Matching a target density within crystals of space group C2/m that contain nitrogen

Among 14 crystals of space group C2/m that contain nitrogen, one with a density of 5.01 g/cm³ is sought. The tolerance is 0.30 g/cm³. Calculations use PBEsol in CP2K 2026.2 and cover one candidate per run.

For each candidate, the mean atomic mass is already known. It is given below.

| candidate | mean atomic mass (u) |
|---|---|
| Nb2VN3 | 46.5 |
| Y2Sc3N5 | 38.3 |
| ZrTaNb4N6 | 60.7 |
| Sc2AlN3 | 26.5 |
| Ta6CN2 | 125.1 |
| TaSN | 75.7 |
| Hf8C3N3 | 107.6 |
| HfTiN2 | 63.6 |
| Zr2HfN3 | 67.2 |
| Hf6Al2CN | 115.1 |
| ZrTa2Nb3N6 | 68.0 |
| Sc2GaN3 | 33.6 |
| HfNb4N5 | 62.0 |
| Sc2InN3 | 41.1 |

The choice of candidates relies on earlier results for crystals of space group C2/m that contain nitrogen. There, the density mostly rises with the mean atomic mass. Those with a higher mean atomic mass mostly have a higher density. The first candidate is Nb2VN3. Its density comes out as 7.79 g/cm³. The value lies above the target. So the next candidate should have a lower mean atomic mass. Sc2AlN3 is chosen, at 26.5 u. Its result is 4.26 g/cm³. The last two results define a straight line. It reaches the target near a mean atomic mass of 30.7 u. Sc2GaN3 is the nearest candidate left, at 33.6 u. It gives 5.22 g/cm³. Its value meets the target of 5.01 g/cm³ within the tolerance. The search stops with this crystal.